### Searching among films with (100) faces for a target work function

Among 15 films with (100) faces, we look for a work function of 4.715 eV, within 0.050 eV, by computing one candidate at a time with PBE in GPAW. For each candidate, the mean nearest-neighbour distance is known from earlier calculations, as the following table shows.

| candidate | crystal structure | film | mean nearest-neighbour distance (Å) |
|---|---|---|---|
| TiTaSi2(100) | Immm | 8.9 Å | 2.5686 |
| NbGa3(100) | I4/mmm | 7.7 Å | 2.6934 |
| AgTe2Se(100) | I4/mmm | 8.8 Å | 2.8315 |
| SrCaGe(100) | Pnma | 8.2 Å | 3.1369 |
| ScAgAu(100) | – | 7 Å, Au at the surface | 2.8034 |
| TiW(100) | P2_1/m | 10.9 Å | 2.6542 |
| HfSi2(100) | Fddd | 5.1 Å | 2.5227 |
| BaSr2Si3(100) | – | 8 Å, Sr at the surface | 2.8896 |
| Al6InCd2(100) | – | 9 Å, In at the surface | 2.8148 |
| NbWSi4(100) | C2/m | 4.0 Å | 2.5341 |
| BaPd2As2(100) | I4/mmm | 9.0 Å | 2.6685 |
| PtGe2(100) | Pnnm | 14.6 Å | 2.4983 |
| TiVSi3Ge(100) | C2 | 8.3 Å | 2.5078 |
| NaCdAu2Ge2(100) | Imm2 | 4.3 Å | 2.6496 |
| RuSe2(100) | Pnnm | 7.4 Å | 2.4114 |

The choice of candidates follows a trend seen in earlier results for films with (100) faces. In these, a larger mean nearest-neighbour distance usually comes with a smaller work function. Our first calculation, for NbGa3(100), gives 4.394 eV. The result lies below the target, which points to TiTaSi2(100) with its smaller mean nearest-neighbour distance of 2.5686 Å. It yields 4.039 eV. The rule of thumb fails for TiTaSi2(100), whose result lies further from the target. The mean nearest-neighbour distance alone thus does not determine the result, and we continue. Since the result is too low, the next candidate has a smaller mean nearest-neighbour distance. RuSe2(100) (2.4114 Å) gives 4.833 eV. From a straight line through the two most recent results, the target corresponds to a mean nearest-neighbour distance of about 2.4348 Å. The closest remaining crystal is PtGe2(100) (2.4983 Å), with a result of 4.743 eV. The crystal thus meets the target of 4.715 eV, and no further candidate is needed.